## Tuning the ionisation energy of AlN (P6_3/mmc) through the thickness of a film with (10-10) faces

For AlN (P6_3/mmc), the thickness of a film with (10-10) faces is to be found at which the ionisation energy comes to 4.845 eV, with a tolerance of 0.010 eV. The runs are done with MS2 in VASP. Prior to these calculations, the structures were relaxed with r2SCAN. Runs may be carried out at 8.6, 11.4, 14.3 and 17.2 Å, and at no other settings.

The search is started at 14.3 Å, where 4.658 eV results. This is too low, and with one run it is not yet known which way to go. A second run is made at 11.4 Å, giving 4.722 eV. The direction was right, but the step was too short. A run further on, at 8.6 Å, gives 4.847 eV. This result is accepted, as it falls within the tolerance of the target. The search required three runs.